This search aimed to find the biaxial strain in the (100) plane that brings the strain normal to the plane of Al2NiCu (P4/mmm) to 1.117 %, within 0.200 %. All runs used MACE-MPA-0 in MACE. Calculations could be set up at -1, -0.5, +0.5 and +1 % and at no other settings.

Starting at -1 %, we obtained 1.567 %. Because a crystal that is stretched in a plane usually gets thinner across it and the last result was too high, the next setting followed directly: +0.5 %. Its run gave -0.699 %.

Following a straight line through the last two points, the target should be reached near -0.70 %. We used -0.5 %, the nearest available setting, and obtained 0.753 %. We found no setting that hit 1.117 % within the tolerance. The neighbouring settings -1 % and -0.5 % fell on either side of it, and the closer result came from -0.5 %, at 0.753 %. A straight line through both results crossed the target near -0.72 %.